The search covers 13 crystals that contain sodium. Goal: a formation energy of -0.933 eV/atom, within 0.100 eV/atom. Each candidate is run separately with r2SCAN in the unnamed code. Known from earlier calculations, the volume per atom values of the candidates are as follows.

| candidate | structure | volume per atom (Å³) |
|---|---|---|
| Na2Cl3 | R-3c | 24.24 |
| NaLiSe2 | P6_3/mmc | 22.29 |
| NaScZn4As4 | P2/m | 19.50 |
| Na3TaSe3S | R3m | 44.05 |
| NaLaPb2O6 | P4/mmm | 14.92 |
| NaLaHf2O6 | Cmmm | 13.39 |
| NaLi2TaSe3S | Cm | 34.15 |
| NaAuRe2O8 | I-4 | 13.92 |
| NaZr2BiO6 | R3 | 13.66 |
| Na9Ga4 | Cmcm | 25.84 |
| KNa2CuO2 | I4mm | 16.75 |
| Na2PdH2 | I4/mmm | 14.09 |
| Na4Mg4Sb3P | Cm | 30.36 |

Earlier results for crystals that contain sodium show that a larger volume per atom mostly goes with a higher formation energy. This guides the choice.

A first run on NaLaPb2O6 returns a formation energy of -1.704 eV/atom. Below target, so NaLiSe2 is chosen for its larger volume per atom of 22.29 Å³. It yields -0.967 eV/atom. This is the crystal that was looked for.